Goal: the thickness of a film with (010) faces at which WMoSi4 (Cmmm) has a surface energy of 2.66 J/m², within 0.01 J/m². Calculations with PBEsol in GPAW. Runs are possible only at 3.9, 7.8, 11.7 and 15.6 Å.

Beginning at 3.9 Å: 2.63 J/m². Too low at the first run, which used the outermost setting. The next run therefore uses 11.7 Å and gives 2.71 J/m². Target between 3.9 Å and 11.7 Å, so a run at 7.8 Å: 2.65 J/m². That meets the target of 2.66 J/m² within tolerance after three runs. Search complete.